The question is which of 16 films that contain calcium has an ionisation energy of 3.08 eV, within 0.20 eV. The ionisation energy is calculated for one candidate at a time with PBEsol in GPAW. Values of band gap known from earlier calculations are listed below for each candidate:

| candidate | crystal structure | film | band gap (eV) |
|---|---|---|---|
| CaBrCl(111) | – | 8 Å, Br at the surface | 4.9 |
| CaBr2(001) | Pnnm | 10.8 Å | 4.4 |
| CaClF(111) | – | 8 Å, F at the surface | 4.7 |
| CaTiO3(001) | Pnma | 10.7 Å | 2.8 |
| SrCaSn(010) | Pnma | 10.3 Å | 0.2 |
| CaMgO4(001) | P2_1/c | 7.8 Å | 3.0 |
| CaGaAgSb2(11-20) | P3m1 | 4.5 Å | 1.1 |
| Ba2CaF6(11-20) | P-3m1 | 4.2 Å | 5.8 |
| CaCl2(111) | – | 8 Å, Cl at the surface | 5.2 |
| Ca6Zn4S5F10(11-20) | – | 10 Å, Zn at the surface | 2.5 |
| SrCa3O4(010) | C2/m | 5.2 Å | 1.4 |
| Ca2HF3(010) | – | 7 Å, H at the surface | 4.7 |
| CaHfO2F2(11-20) | R3m | 7.4 Å | 4.2 |
| Rb2CaHfSe4(010) | C2/m | 4.0 Å | 2.5 |
| CaSeO4(001) | I4_1/a | 5.8 Å | 3.7 |
| Ca2Si2As3Br3(010) | Cm | 4.1 Å | 1.6 |

Earlier results for films that contain calcium indicate that those with a larger band gap mostly have a higher ionisation energy, and the choice was guided by this.

1. The search begins with Ca2HF3(010). Its ionisation energy comes out as 5.70 eV.
2. This is too high, so a crystal with a smaller band gap is taken next: Ca2Si2As3Br3(010), with a band gap of 1.6 eV. It gives 5.03 eV.
3. To bring the result down, SrCaSn(010) was tried, having a smaller band gap of 0.2 eV. It gives 3.03 eV.

This is therefore the crystal that was being looked for, with the target of 3.08 eV met within tolerance.